The aim is to find the strain along [111] under uniaxial stress at which the transverse strain of Rb2SiF6 (Fm-3m) reaches -0.278 %, within 0.030 %. Calculations with PET-MAD-S 1.6 in UPET answer this. The set of possible settings was limited to -1, -0.5, +0.5 and +1 %.

Run one is at -1 %, with a result of 0.287 %. The value obtained so far is too high. Since a crystal that is stretched in one direction usually shrinks across it, the search moves to +0.5 %. This run gives -0.155 %.

By a linear estimate, the target lies at roughly +0.92 %. The run is made at +1 %, the nearest available setting. It returns -0.295 %. The tolerance is met, and the search stops after three runs.

Each run mentioned so far appears in the table below. Rows follow the order in which the runs were made.

| strain (%) | transverse strain (%) |
|---|---|
| -1 | 0.287 |
| 0.5 | -0.155 |
| 1 | -0.295 |